### Finding the pressure that gives CsLiPb2Cl6 (P4/mmm) a set volume per atom

We calculate the volume per atom of CsLiPb2Cl6 (P4/mmm) with PET-OMat-S in UPET at several values of the pressure until it equals 31.236 Å³ within 0.300 Å³. The calculations can be run at 0, 1.5, 3, 4.5 and 6 GPa and at no other setting.

Start at 0 GPa, which gives 36.828 Å³. Because pressure lowers the volume per atom, a value that is too high calls for 3 GPa. Result: 32.733 Å³.

A linear estimate puts the target at about 4.1 GPa, so 4.5 GPa is next and gives 31.238 Å³. This lies within the tolerance. Done after three runs.